# Finding a given mean nearest-neighbour distance among crystals of space group P2/m

Task: find which of 12 crystals of space group P2/m has a mean nearest-neighbour distance of 2.93 Å, within 0.04 Å. Mean nearest-neighbour distance calculated one candidate at a time with PET-MAD-S 1.6 in UPET 0.3.1. Table of candidates with mean atomic mass, known in advance:

| candidate | mean atomic mass (u) |
|---|---|
| YInB2N4 | 35.2 |
| Cd4Te2SeS | 102.0 |
| Y2ScAlN4 | 38.2 |
| AlW7 | 164.2 |
| LaLuF6 | 53.5 |
| ZrWGe4O8 | 49.5 |
| NaLaCd4P4 | 73.5 |
| ZrNbMo2 | 94.0 |
| TaNbC2 | 74.5 |
| In4Sb3I3 | 120.5 |
| ScAl2InN4 | 33.7 |
| ZrWMo2N4 | 65.4 |

The choice of candidates relies on earlier results for crystals of space group P2/m, in which a higher mean atomic mass has mostly come with a larger mean nearest-neighbour distance.

Run 1, NaLaCd4P4: mean nearest-neighbour distance 2.69 Å. Below target, so higher mean atomic mass next: ZrNbMo2, mean atomic mass 94.0 u, gives 2.82 Å. Linear estimate puts the mean atomic mass at about 111.3 u, so In4Sb3I3 (120.5 u) is next. It gives 2.91 Å. Accepted as the crystal looked for. Total: three runs.